Here the goal is a density of 6.08 g/cm³ for ZrO2 (P4_2/nmc), to within 0.01 g/cm³, by adjusting the biaxial strain in the (110) plane. I did the calculations with PBEsol in Quantum ESPRESSO 7.5. I can only run the calculations at -0.75, 0, +0.75 and +1.5 %, so the answer has to come from one of those settings.

My first run was at 0 %, which gives 6.15 g/cm³. The current value is too high. I went to +1.5 % because stretching a crystal usually lowers its density, and that run returned 6.01 g/cm³. Fitting a straight line to the last two points puts the target near +0.75 %, so I ran the closest available setting, +0.75 %, and got 6.08 g/cm³. Since this is within the tolerance, I ended the search here.